Searching crystals of space group P1 that contain nitrogen for a target effective hole mass

The aim is an effective hole mass of 1.25 mₑ (within 0.05 mₑ) among 11 crystals of space group P1 that contain nitrogen. PBEsol calculations in VASP treat one candidate at a time. Previously calculated values of the band gap for all candidates are collected in the table that follows.

| candidate | band gap (eV) |
|---|---|
| Mg4SiGe3N8 | 3.122 |
| Cd4Si3GeN8 | 1.515 |
| Al2Ga3InN6 | 2.027 |
| HfSiGe2N4O2 | 3.062 |
| Y2ScAl5N8 | 1.282 |
| YSc2InN4 | 0.698 |
| YSc2AlN4 | 0.468 |
| YSc2In2N5 | 1.384 |
| YSc2GaN4 | 0.647 |
| Y2Al3GaN6 | 2.230 |
| Y2Sc4AlGaN8 | 0.437 |

Earlier results for crystals of space group P1 that contain nitrogen indicate that those with a larger band gap mostly have a larger effective hole mass, which is used to guide the search. The first candidate, YSc2InN4, gives an effective hole mass of 0.38 mₑ. Since the value is too low, Cd4Si3GeN8 is tried next, having a larger band gap of 1.515 eV. It yields 1.05 mₑ. A straight line through the last two results puts the target at a band gap of about 1.759 eV. Closest among those left is Al2Ga3InN6 (2.027 eV), which gives 0.51 mₑ. This departure for Al2Ga3InN6 shows that band gap does not fully determine the outcome. We continue with the remaining candidates. Next is HfSiGe2N4O2, whose band gap of 3.062 eV is larger. Its result is 3.61 mₑ. Following a straight line through the last two results points to a band gap of roughly 2.274 eV. The nearest candidate, Y2Al3GaN6 with 2.230 eV, gives 1.25 mₑ. With this, the crystal sought is found after five runs.